## Choosing the share of Se replaced by S for a wanted formation energy of SiGeSn2Se8 (single layer)

Aim: find the share of Se replaced by S at which SiGeSn2Se8 (single layer) has a formation energy of −0.328 eV/atom, within 0.004 eV/atom, using PBE in VASP 6.6.1. Settings are limited to 0, 25, 50, 75 and 100 %.

Starting at 50 % gives −0.293 eV/atom. The result is too high. To find the direction, a second run is made at 0 %, which gives −0.253 eV/atom. From the last two runs, a straight line points to about 94 %. Running at the nearest setting, 100 %, gives −0.329 eV/atom. With this result inside the tolerance, the search is complete.